Which of 11 caesium-doped crystals has a maximum gap near the Fermi level of 4.42 eV, within 0.20 eV? The candidates were calculated one at a time with r2SCAN in VASP to answer this.

The table below lists the change in volume per atom of each candidate, as known from earlier calculations.

| candidate | crystal structure | defect | change in volume (%) |
|---|---|---|---|
| KMgF3 | cubic perovskite | Cs-doped, cell of 35 atoms | 2.48 |
| K3Nb3B2O12 | P31m | Cs-doped, cell of 40 atoms | 1.00 |
| KH | rock salt | Cs-doped, cell of 32 atoms | 2.95 |
| Rb2SnBr6 | Fm-3m | Cs-doped, cell of 36 atoms | 0.91 |
| RbNaH2 | P4/mmm | Cs-doped, cell of 32 atoms | 2.33 |
| KSn2Cl5 | I4/mcm | Cs-doped, cell of 32 atoms | 3.18 |
| RbZn4As3 | P4/mmm | Cs-doped, cell of 32 atoms | 1.20 |
| Rb2ZnNiCl6 | P-3m1 | Cs-doped, cell of 30 atoms | 1.25 |
| KReO4 | I4_1/a | Cs-doped, cell of 24 atoms | 7.18 |
| KCl | rock salt | Cs-doped, cell of 32 atoms | 2.65 |
| BaYAgTe3 | Cmcm | Cs-doped, cell of 36 atoms | 1.12 |

Since earlier results for caesium-doped crystals mostly pair a larger change in volume per atom with a larger maximum gap near the Fermi level, candidates were chosen with this in mind.

The first candidate is Cs-doped KH, whose maximum gap near the Fermi level comes out as 3.59 eV. To raise the value, the search moves to a larger change in volume per atom and takes Cs-doped KSn2Cl5 (3.18 %), which gives 3.24 eV. With Cs-doped KSn2Cl5, the value moves away from the target rather than toward it, so the change in volume per atom cannot be the whole story. The search therefore continues. To raise the value, the search moves to a larger change in volume per atom and takes Cs-doped KReO4 (7.18 %), which gives 4.43 eV. That matches 4.42 eV within the tolerance, so this crystal is the one being looked for.